A search over crystals that contain molybdenum for a chosen value of maximum zone-centre phonon frequency without LO shift

The question is which of 12 crystals that contain molybdenum reaches a maximum zone-centre phonon frequency without LO shift of 314 cm⁻¹, within 20 cm⁻¹. We answer it by calculating one candidate after the other with HSE06 in the unnamed code. We start from values of mean nearest-neighbour distance that were already calculated for every candidate:

```
candidate  structure  mean nearest-neighbour distance (Å)
MoN         P6_3/mmc                                2.138
Nb2Mo3        I4/mmm                                2.731
V2FeMo       Heusler                                2.546
CaMoO4        I4_1/a                                1.879
InMo3         P4/mmm                                2.720
VMo7          P4/mmm                                2.693
MoAs        P6_3/mmc                                2.529
HfMoSi2C4       P3m1                                1.945
TaMoCN           R3m                                2.125
WMo3           Fm-3m                                2.722
WMoS6           P4/n                                2.137
NbMoSi4       P4/mmm                                2.615
```

To choose the next candidate, we use a trend seen in earlier results for crystals that contain molybdenum: where the mean nearest-neighbour distance is larger, the maximum zone-centre phonon frequency without LO shift is mostly lower. The first candidate is CaMoO4, and its maximum zone-centre phonon frequency without LO shift comes out as 927 cm⁻¹. Too high, then, and so the next candidate should have a larger mean nearest-neighbour distance. We take InMo3 (2.720 Å) and find 291 cm⁻¹. A linear estimate from the last two results points to a mean nearest-neighbour distance of about 2.690 Å. Of those left, VMo7 is nearest at 2.693 Å. It gives 295 cm⁻¹. The search is finished, since this crystal comes close enough to 314 cm⁻¹. It took three runs.